# Target electronic permittivity in crystals of four elements

This search looks for an electronic permittivity of 4.387, within 0.070, among 9 crystals of four elements. Each candidate is calculated in turn, using PBE in VASP.

Earlier calculations provide the minimum direct gap for all candidates, as listed here.

| candidate | minimum direct gap (eV) |
|---|---|
| Zr2TiSiO8 (Cmm2) | 2.15 |
| ScAlCu2O4 (C2/m) | 1.95 |
| Hf2TiSiO8 (I-4m2) | 3.67 |
| Mg4TeSe2S (P3m1) | 1.58 |
| Li2HfMoO6 (R3) | 2.57 |
| CsNa2BO3 (Pmmn) | 3.35 |
| Ca2ScTaO6 (Pmm2) | 3.06 |
| MgHf2ZnO6 (R3) | 4.42 |
| CdHSCl (P6_3mc) | 2.47 |

The choice follows a trend seen in earlier results for crystals of four elements. When the minimum direct gap is larger, the electronic permittivity is mostly lower. First we calculate CsNa2BO3. The electronic permittivity is 2.844. Below the target, so we move to a smaller minimum direct gap. Zr2TiSiO8 has 2.15 eV and gives 5.464. A straight line through the last two results points to a minimum direct gap of about 2.64 eV. So Li2HfMoO6, with 2.57 eV, is next. This gives 5.599. Li2HfMoO6 goes the wrong way. The minimum direct gap alone does not decide the result. We continue. With the result too high, Ca2ScTaO6 is chosen next for its larger minimum direct gap of 3.06 eV. It gives 4.409. This is the one that was looked for. The search stops after four runs.